For Al2O3 (corundum), the uniaxial strain along x giving a band gap of 5.67 eV, to within 0.02 eV, was sought through a series of calculations with PBEsol in the unnamed code. Only the settings 0, +0.75, +2.25 and +3 % were open to calculation.

Starting at +0.75 %, the calculation returned 5.91 eV. The result exceeded the target, but one run alone did not indicate the direction. A second run at 0 % gave 6.03 eV.

A linear estimate from the last two runs gave about +2.25 %, and the calculation was therefore made at +2.25 %, the nearest setting, yielding 5.66 eV. The result lay within the tolerance around the target of 5.67 eV, so no further run was made.